Target density for Zn2Sn3O8 (C2/m): search over the pressure

This section finds the pressure that gives Zn2Sn3O8 (C2/m) a density of 6.460 g/cm³. The tolerance is 0.010 g/cm³. Rigid-ion Morse calculations in LAMMPS are used. The available settings are 0, 1.5, 3 and 4.5 GPa. No other settings can be run.

We start at 3 GPa. The result is 6.546 g/cm³. So far the value is too high. We know that pressure raises the density. The search therefore moves to 0 GPa and obtains 6.380 g/cm³. From a straight line through the last two points, the target lies at about 1.4 GPa. The run at 1.5 GPa gives 6.465 g/cm³. That is close enough to 6.460 g/cm³. No further runs are needed.